Among 14 crystals that contain magnesium, we look for one with a minimum direct gap of 2.19 eV, within 0.10 eV. Each candidate is calculated in turn, using PBE in VASP.

Earlier calculations give the following values of volume per atom for the candidates.

| candidate | structure | volume per atom (Å³) |
|---|---|---|
| MgZnO2 | Pmc2_1 | 12.273 |
| Mg2ZnN2 | P-3m1 | 11.635 |
| MgZn3HgSe5 | R3m | 25.621 |
| MgSiN2 | R3m | 11.070 |
| Mg4CdO5 | I4/m | 10.520 |
| MgZnBr4 | Cmmm | 27.604 |
| MgHfAl2O6 | R32 | 9.613 |
| Mg5TeS4 | I-4m2 | 25.022 |
| MgTi2O5 | Cmcm | 11.648 |
| Mg5Zn3S8 | R3m | 17.578 |
| MgSn2PbO6 | R3 | 13.408 |
| Mg2ZnPbTe4 | R3m | 36.209 |
| Mg2AsF | R3m | 19.013 |
| MgZnSi2O6 | R3 | 9.198 |

We choose with a rule drawn from earlier results for crystals that contain magnesium: a larger volume per atom mostly means a smaller minimum direct gap.

We start with Mg2AsF, whose minimum direct gap comes out as 1.01 eV.

That is too low, so next we take a crystal with a smaller volume per atom: Mg4CdO5, whose volume per atom is 10.520 Å³. It gives 2.96 eV.

A straight line through the last two results puts the target at a volume per atom of about 13.874 Å³. Of the candidates left, MgSn2PbO6 comes nearest (13.408 Å³), and it gives 2.22 eV.

For MgSn2PbO6 we obtain 2.22 eV, close enough to 2.19 eV, and the search ends after three runs.